Calculations with PBEsol in Quantum ESPRESSO were used to find the biaxial strain in the (0001) plane that brings the in-plane stress of MnCoGe (P6_3/mmc) to 8.106 GPa within 1.000 GPa. Calculations are available only at -2, -1, +1 and +2 %.

The search starts at -2 %, with a result of -10.428 GPa. The value obtained so far is too low, and more stretching needs more tensile stress. The search therefore moved to +1 %, where the result is 4.523 GPa. Drawing a straight line through the last two points places the target at about +1.7 %. The run at +2 %, the nearest available setting, gives 8.706 GPa. With this result inside the tolerance, the search is complete. It required three runs.